**Finding the biaxial strain in the (001) plane that gives ZrCuSiAs (P4/nmm) a target mean nearest-neighbour distance**

The task is to find the biaxial strain in the (001) plane at which the mean nearest-neighbour distance of ZrCuSiAs (P4/nmm) reaches 2.5609 Å, within 0.0020 Å. Each run is a PBEsol calculation in VASP. Runs are available only at the following settings: -2, -1, 0, +1 and +2 %.

Starting at 0 %, the run returns 2.5716 Å.
It is known that stretching a crystal usually moves its atoms apart. As the value so far is too high, −2 % is the appropriate next setting. It yields 2.5483 Å.
The last two runs define a straight line that meets the target at about −0.9 %. The nearest possible setting, −1 %, yields 2.5596 Å.
With this result inside the tolerance, the workflow finishes after three runs.

Each run mentioned so far is listed below, ordered by the time it was made.

| strain (%) | mean nearest-neighbour distance (Å) |
|---|---|
| 0 | 2.5716 |
| −2 | 2.5483 |
| −1 | 2.5596 |